This search looks for the biaxial strain in the (111) plane that gives RbZnF3 (cubic perovskite) a minimum direct gap of 4.723 eV, with a tolerance of 0.010 eV. All runs use PW91 in FLEUR. The crystal structures were relaxed beforehand with PBE. The available settings are limited to 0, +0.5, +1 and +1.5 %.

The run at 0 % comes first and gives 4.850 eV. The starting setting lay at the limit of the range, and its value exceeded the target. All remaining candidates lay on one side of it. +0.5 % was tried next and gave 4.783 eV. A linear estimate points to roughly +0.95 %, so the next run is at the nearest setting, +1 %. It gives 4.716 eV. The target of 4.723 eV is met within the tolerance, and the search is complete.